Tuning the mean nearest-neighbour distance of WMo3Te8 (Pm) by share of Te replaced by S

For WMo3Te8 (Pm), we look for the share of Te replaced by S that gives a mean nearest-neighbour distance of 2.66 Å, accepting a deviation of 0.02 Å. The runs are done with SIESTA at the LDA level. The runs can only be carried out at the following settings: 0, 12.5, 87.5 and 100 %.

At 100 %, the first calculation gives 2.40 Å.

We started at the edge of the range of settings, and the value obtained there falls short of the target. This leaves only one side open. The second step therefore takes 12.5 %, and the calculation returns 2.67 Å.

Since this value is within the tolerance, we stop here, after two runs.

An interpolation between the runs places the exact value of 2.66 Å at about 15.7 %.